At which biaxial strain in the (100) plane does the mean nearest-neighbour distance of Al4GaSb5 (Cm) reach 2.7058 Å? We allow a tolerance of 0.0020 Å and find the answer with PET-OMat-S calculations in UPET. We cannot choose any setting we like here. The only ones we can run are -2.4, -1.2, 0, +1.2 and +2.4 %.

To start, we run the calculation at 0 %. It gives 2.6950 Å. Let us use what we know from physics. The current value is too low, and stretching a crystal usually moves its atoms apart. That points us toward +2.4 %, and the calculation gives 2.7061 Å. This is close enough to the target of 2.7058 Å, so the search ends after two runs.